For MnCoNiPd (Pmm2), the biaxial strain in the (001) plane is varied until the calculated volume per atom equals 12.489 Å³ within 0.020 Å³. All runs use MACE-MPA-0 in MACE 0.3.16. Calculations are available only at the following settings: -3, -2, -1 and 0 %.

The first run, at 0 %, gives 12.910 Å³. At this stage the result is too high. It is known that stretching a crystal usually gives it more volume. The search therefore moves to -2 %, where the value is 12.621 Å³.

From a straight line through the previous two points, the target should be reached at roughly -2.9 %. The next run, at -3 %, gives 12.497 Å³. This is within the tolerance of the target, and the search ends.